Target: a Fermi velocity of 13.61 ×10⁵ m/s for Ag (P6_3/mmc), with a tolerance of 0.01 ×10⁵ m/s. The setting to vary is the pressure, and the calculations use PBEsol in the unnamed code. The settings available for the runs are 0, 2.5, 5 and 7.5 GPa, and no others.

The search opens with a run at 0 GPa, which gives 13.50 ×10⁵ m/s.

The value from the first run, made at the extreme setting, is too low. With only one direction left, we take 2.5 GPa next. The result is 13.56 ×10⁵ m/s.

From the last two runs, a linear estimate points to 4.6 GPa. Rounding to the nearest available setting, we run at 5 GPa and obtain 13.61 ×10⁵ m/s.

The result matches the target within the tolerance, so we stop here.

The table below lists all runs described above, in the order in which they were made.

| pressure (GPa) | mean Fermi velocity (×10⁵ m/s) |
|---|---|
| 0 | 13.50 |
| 2.5 | 13.56 |
| 5 | 13.61 |